This memo sets out a search for the strain along [1-100] under uniaxial stress giving GaAlAs2 (R3m) a uniaxial stress of 1.720 GPa within 0.300 GPa, using PBE+D3(BJ) calculations in VASP 6.6.1. Only the settings -3, -1.5, +1.5 and +3 % are available for calculation.

We began at -3 %, which gives -3.272 GPa. With the current result too low, the search moves to +1.5 %, because more stretching needs more tensile stress. The new value is 1.628 GPa. This meets the target of 1.720 GPa within tolerance. The search is complete after two runs.